The hunt through crystals that contain gallium for a given elastic constant C11

The goal is a crystal with an elastic constant C11 of 130 GPa, within 7 GPa, from a pool of 10 crystals that contain gallium. Calculations with PBE, run in VASP 6.6.1, check the candidates one by one. Each candidate's formation energy has been calculated before. The values are as follows.

```
candidate	structure	formation energy (eV/atom)
GaIn3O6	R-3	-1.60
GaH3	Fd-3m	0.24
Ga3As2P	P3m1	-0.35
ScGaAu2S4	P-3m1	-0.79
Al2GaIn2Sb5	R3m	-0.13
Ga2In3P5	I-4m2	-0.28
YGaN2	P3m1	-0.83
ScGa3O6	R3	-2.22
Al2GaSbAs2	P3m1	-0.30
LiGa2Pt	Heusler	-0.62
```

Within crystals that contain gallium, earlier results link a higher formation energy to a lower elastic constant C11 in most cases. That link steers the choice. We begin with YGaN2. Its elastic constant C11 comes out as 174 GPa. The result is too high. Aiming lower, we pick a candidate with a higher formation energy, namely Ga3As2P with -0.35 eV/atom, and obtain 131 GPa. That matches the target of 130 GPa within the tolerance, so the search ends with this crystal.